# Which of the crystals of space group P-6m2 has the wanted transverse speed of sound

Our goal is a transverse speed of sound of 2.207 km/s, within 0.070 km/s, among 10 crystals of space group P-6m2. We run PET-OMat-S in UPET on one candidate at a time.

Here are the mean nearest-neighbour distances of the candidates, all from earlier calculations.

| candidate | mean nearest-neighbour distance (Å) |
|---|---|
| Co5Cu3 | 2.475 |
| Al5Co3Rh2 | 2.579 |
| ZrHfInC | 2.505 |
| CaLiAs | 2.719 |
| CdNi2Ag2Ge | 2.606 |
| Ti4AlCoN2 | 2.239 |
| In2AgAuPd2 | 2.758 |
| Fe2PI | 2.414 |
| AlGaIn2O6 | 1.985 |
| NbCo6W | 2.500 |

Among crystals of space group P-6m2, a larger mean nearest-neighbour distance mostly goes with a lower transverse speed of sound, according to earlier results. That helps us decide which candidate to try.

We start with NbCo6W, which gives 3.347 km/s. To bring the result down, we choose CaLiAs, whose mean nearest-neighbour distance of 2.719 Å is larger. Its result is 2.915 km/s. Too high. We pick In2AgAuPd2, whose mean nearest-neighbour distance is larger at 2.758 Å, and obtain 1.075 km/s. After three runs, the search ends without a match. Going by the results so far and the rule we used to choose candidates, the crystal we want should have a mean nearest-neighbour distance between 2.719 Å and 2.758 Å, but none of the untried candidates falls in that range. The closest result was the one for CaLiAs, at 2.915 km/s.